**Screening crystals that contain tantalum for a specified formation energy**

The task is to find, among 13 crystals that contain tantalum, a crystal with a formation energy of −3.145 eV/atom within 0.100 eV/atom. We use PBEsol in SIESTA 5.4.2 and treat the candidates one by one. The following table gives, for every candidate, the mean nearest-neighbour distance known from earlier calculations.

```
candidate   structure  mean nearest-neighbour distance (Å)
TaW2Mo           Pmmm                               2.7458
TaV              Cmmm                               2.6756
TaSnTe2S2        Imm2                               2.6040
Ba2HfTaO6       Fm-3m                               2.2057
Ba2TaBiO6      P4/mmm                               2.2488
Ca2ZrTaO6      P4/mmm                               2.1692
TaNb2Al7Cu         Cm                               2.6716
TaNbIn2O8          P2                               1.9640
Ta3W3N4          P4mm                               2.1739
TaMo3            Cmmm                               2.7064
TaVW2            Pmmm                               2.7177
Ta2MoO8          Cmm2                               1.8884
Sr2TaAlO6      P4/mmm                               2.0846
```

Earlier calculations on crystals that contain tantalum reveal a trend: the crystals with a larger mean nearest-neighbour distance mostly show a higher formation energy as well. The search follows this trend. The search starts with TaW2Mo. Its formation energy is −0.114 eV/atom. Since the result exceeds the target, the next candidate has a smaller mean nearest-neighbour distance. We take Sr2TaAlO6 (2.0846 Å) and find −3.269 eV/atom. A linear estimate from the last two results places the target near a mean nearest-neighbour distance of 2.1106 Å. We take Ca2ZrTaO6, the closest of those left at 2.1692 Å, and obtain −3.153 eV/atom. The result meets the target of −3.145 eV/atom, so this crystal is the one sought.